**Crystals that contain zinc: locating a target formation energy**

Among 12 crystals that contain zinc, which has a formation energy of −0.74 eV/atom, within 0.05 eV/atom? We calculate the formation energy for one candidate after another with LDA in VASP 6.6.1. For each candidate, the mean nearest-neighbour distance from earlier calculations is:

```
candidate    structure  mean nearest-neighbour distance (Å)
ZnPt2Se3         P-3m1                               2.4792
LaDyZnCd         F-43m                               3.1782
ZnCdSe2           P3m1                               2.4668
MgZn2Se3          Imm2                               2.4360
KZn2Al2         I4/mmm                               2.7287
Zn3CdTe2Se2       P3m1                               2.5103
ZnCoO2            P3m1                               1.9116
Zn3TeS2           P3m1                               2.3409
ZnSn2SeS2           Cm                               2.4284
ZnGa2Se2S2        Cmm2                               2.3234
Zn4WO7           F-43m                               1.9071
MnZnTe2          P-4m2                               2.6201
```

In earlier results for crystals that contain zinc, crystals with a larger mean nearest-neighbour distance mostly have a higher formation energy. This rule, which applies to crystals that contain zinc, directs the search.

The first candidate is MnZnTe2. Its formation energy comes out as 0.02 eV/atom.

This result is too high. A crystal with a smaller mean nearest-neighbour distance is tried next. That is ZnGa2Se2S2, with a mean nearest-neighbour distance of 2.3234 Å. It gives −0.71 eV/atom.

The search therefore ends with this crystal.